The task is set for ZnSe (zinc blende). At which thickness of a film with (110) faces does its minimum direct gap come to 2.041 eV, within 0.010 eV? Calculations with PBE in CP2K are used to answer this. A separate method, LDA, was used earlier to relax the structures. The runs are limited to 5.9, 7.9, 9.8 and 11.8 Å.

The first run is made at 5.9 Å. It gives 2.076 eV. Too high a value was returned by the first run. That run had been made at an extreme setting. For this reason the remaining candidates all lie on one side, and 7.9 Å is taken next. The result is 2.046 eV. This is within the tolerance, and the search ends.